### Selection by Debye temperature among crystals that contain titanium

Which of 11 crystals that contain titanium has a Debye temperature of 404.72 K, within 10.00 K? The Debye temperature is calculated with PET-OMAD-S in UPET 0.3.1, one candidate at a time. Already known for all candidates is the mean atomic mass:

```
candidate    structure  mean atomic mass (u)
Ti2Nb2Si3Ge       Pmm2                    55
Hf3TiC4           Pmmm                    79
TiGa3           I4/mmm                    64
Ti3MoSi2C6          C2                    31
TiNbIr6          P-6m2                   162
TiNb2CN2            Pm                    46
Ti3AlN4          Pm-3m                    28
TiAlW2          P4/mmm                   111
Ti3TaSi2Ge2       Pmmm                    66
TiNb3Si2C6        P3m1                    38
Ti5SeS3             Cm                    46
```

For crystals that contain titanium, earlier results link a higher mean atomic mass mostly to a lower Debye temperature. The search uses this to choose candidates. Ti2Nb2Si3Ge comes first and gives 423.98 K. Since the value is too high, the search moves to a higher mean atomic mass: TiGa3 (64 u), giving 414.48 K. This crystal meets the target 404.72 K within the tolerance and ends the search after two runs.